## Screening of crystals of space group Fd-3m for a given maximum zone-centre phonon frequency without LO shift

Target: maximum zone-centre phonon frequency without LO shift of 313.75 cm⁻¹ (tolerance 9.00 cm⁻¹). Candidates: 11 crystals of space group Fd-3m. Method: PBEsol, SIESTA 5.4.2, one candidate per run.

The volume per atom of each candidate is known from earlier calculations:

```
candidate  volume per atom (Å³)
ZnCd                      17.52
NaIn                      24.61
LiSi                      15.03
NaAu                      19.51
SnS2                      23.53
LiAl                      15.91
LiIn                      19.83
Zn3O4                     10.57
NaSb                      27.38
LiGa                      14.79
MgZn                      16.63
```

Earlier results for crystals of space group Fd-3m show that those with a larger volume per atom mostly have a lower maximum zone-centre phonon frequency without LO shift. This guides the choice of candidates.

1. Candidate 1: LiSi, result 378.65 cm⁻¹.
2. The value is too high. ZnCd, whose volume per atom is larger at 17.52 Å³, is calculated next and gives 164.64 cm⁻¹.
3. Fitting a straight line to the last two points gives a volume per atom of about 15.79 Å³. LiAl, at 15.91 Å³, is the nearest match left. It yields 392.41 cm⁻¹.
4. A straight line through the last two results puts the target at a volume per atom of about 16.47 Å³. Of the candidates left, MgZn comes nearest, at 16.63 Å³, and it gives 315.47 cm⁻¹.

This crystal is the one that was looked for.